The question is which biaxial strain in its plane gives PbIF (single layer) an ionisation energy of 6.564 eV, with a tolerance of 0.004 eV. PBEsol calculations in VASP settle it. The choice is limited to -1.5, -0.75, 0, +0.75 and +1.5 %, since calculations are possible at these settings and at no others.

First, 0 %: the run gives 6.522 eV.

Too low, but the direction is not yet clear from a single run. A second run at -0.75 % gives 6.476 eV.

A linear estimate puts the target at roughly +0.68 %, so the next run is at +0.75 %, the closest setting. It gives 6.564 eV.

That result is within the tolerance, and the search stops after three runs.

All runs are collected in the following table in the order they were carried out.

| strain (%) | ionisation energy (eV) |
|---|---|
| 0 | 6.522 |
| -0.75 | 6.476 |
| 0.75 | 6.564 |